We vary the biaxial strain in the (001) plane for SnS2 (Fd-3m). The goal is a band gap of 1.07 eV, within 0.01 eV. The calculations use PBE in Quantum ESPRESSO. Only a fixed set of settings is available. These are 0, +0.75, +1.5 and +2.25 %.

A first run at 0 % gives 1.15 eV. The first run was made at an extreme setting. Its result was too high. That leaves only the settings on one side. The next choice is +1.5 %, which gives 1.09 eV.

A straight line through the last two runs reaches the target at about +2.00 %. The nearest available setting is +2.25 %. It gives 1.06 eV. The tolerance is met. The search took three runs in total.